**Setting the mean nearest-neighbour distance of ZrCu (Cm) by biaxial strain in the (010) plane**

The question is at which biaxial strain in the (010) plane the mean nearest-neighbour distance of ZrCu (Cm) reaches 2.622 Å, within 0.001 Å. I answered it with PBEsol calculations in VASP. The settings available to me are -2, -1, 0, +1 and +2 %, and nothing in between.

Starting at +1 %, I got 2.615 Å. This is too low. I needed a second point to see the direction. At 0 % I get 2.618 Å. Drawing a straight line through the last two points puts the target near -1.3 %. The nearest setting I can use is -1 %. It gives 2.622 Å. This is close enough to 2.622 Å. The search ends after three runs.